## Search over strain along [100] under uniaxial stress for the band gap of Al4SbAs2P (Pmm2)

Goal: find the strain along [100] under uniaxial stress at which Al4SbAs2P (Pmm2) has a band gap of 0.707 eV, within 0.006 eV. We use PBEsol calculations in VASP 6.6.1. Values are available at 0, +0.8, +1.6 and +2.4 %. Other settings have no entries.

First run: at 0 %, 0.593 eV. The first result, from an end setting, was too low. Settings on one side are all that is left. We try +1.6 % next. The result is 0.677 eV. Drawing a straight line through the last two results puts the target near +2.17 %. The closest setting we can use is +2.4 %. The result is 0.704 eV. The target is met within the tolerance. The search ends after three runs.